This brief looks among 12 crystals that contain zinc for one with a minimum direct gap of 0.74 eV, with a tolerance of 0.05 eV. Runs use PBE in Quantum ESPRESSO 7.5, one candidate at a time. The table below lists the formation energy of every candidate, taken from earlier calculations.

```
candidate   structure  formation energy (eV/atom)
ZnAl2Se4       spinel                       -0.80
MgZn2CdO4          Cm                       -1.59
CaZnRh4O8       F-43m                       -1.13
ZnCd4HgS6          Cm                       -0.57
MgZn3Te4           Cm                       -0.56
Zn2GeSnN4          Pc                       -0.04
Mg2ZnO3          Immm                       -2.22
Mg2Zn3O5        I-4m2                       -1.89
MgZn5O6          P3m1                       -1.62
Zn3CdO4          P3m1                       -1.28
Zn5Cd2Te6S        R3m                       -0.45
CaZn2N2         P-3m1                       -0.37
```

Earlier results for crystals that contain zinc show that those with a higher formation energy mostly have a smaller minimum direct gap. I use this to guide the choice.

I start with Mg2ZnO3, which gives 3.33 eV.

That is too high, so I turn to a crystal with a higher formation energy: CaZn2N2, at -0.37 eV/atom. It gives 0.63 eV.

A straight line through the last two results puts the target at a formation energy of about -0.45 eV/atom. Of those left, Zn5Cd2Te6S comes nearest (-0.45 eV/atom), and it gives 0.23 eV.

The result of Zn5Cd2Te6S moved away from the target, against the rule of thumb, so the formation energy is not all that counts. Since the value falls short, I move to a lower formation energy and choose ZnAl2Se4 (-0.80 eV/atom). The result is 1.43 eV.

Fitting a straight line to the last two results gives a formation energy of about -0.60 eV/atom. The nearest candidate left is ZnCd4HgS6, at -0.57 eV/atom, which gives 0.76 eV.

This crystal fits the requirement. Search complete.